### Determination of the pressure at which KNaTa2O6 (Amm2) attains a specified electronic permittivity

Calculations with PBEsol in VASP 6.6.1 are used to establish the pressure that gives KNaTa2O6 (Amm2) an electronic permittivity of 5.393, to within 0.005. No settings other than 0, 2.5, 5, 7.5 and 10 GPa are available for runs.

The first run, at 0 GPa, gives 5.409. At the outermost setting used in the first run, the value came out too high, which leaves only the settings on one side. Of these, 5 GPa is taken next and gives 5.360. On a straight line through the last two results the target lies near 1.6 GPa. This is approximated by 2.5 GPa, which gives 5.384. The results for 0 GPa and 2.5 GPa, two adjacent settings, bracket the target of 5.393, yet neither lies within the tolerance, so no setting can be given. Of the two, 2.5 GPa comes closest, with 5.384. The target is reached at about 1.6 GPa when a straight line is drawn between the two results.